### MgGeN2 (R3m): choosing the biaxial strain in the (0001) plane to reach a target in-plane stress

For MgGeN2 (R3m), we search for the biaxial strain in the (0001) plane that brings the in-plane stress to 2.74 GPa within 0.50 GPa. Each run is a PET-MAD-S 1.6 calculation in UPET. For this question the available settings are -1.5, -0.75, +0.75 and +1.5 %. Intermediate values cannot be run.

The search begins at -0.75 %, with a result of -2.52 GPa.

The result so far is too low, and more stretching needs more tensile stress. On that basis the search continues with +0.75 %, which returns 2.59 GPa. That is close enough to the target of 2.74 GPa, and the search stops after two runs.